Among 8 sheets that contain bromine, one with an ionisation energy of 5.783 eV is sought, within 0.080 eV. The candidates are calculated one by one with HSEsol in VASP. Before these calculations, all structures had been relaxed with PBE.

Earlier calculations give the band gap for every candidate. They are listed here.

```
candidate	band gap (eV)
Ge2BrN	1.50
PbBr2	3.53
SnPbI2Br2	2.69
GeSnBrN	1.33
Sn2BrN	1.06
CrBr3	3.08
SnPbBr4	2.95
BiSbBr6	3.22
```

Candidates are chosen with one trend in mind. In earlier results for sheets that contain bromine, those with a larger band gap mostly show a higher ionisation energy.

Candidate one is PbBr2. Its calculated ionisation energy is 7.766 eV.

This is too high. So a crystal with a smaller band gap is next: GeSnBrN, with 1.33 eV. It gives 5.748 eV.

This crystal is the one that was searched for.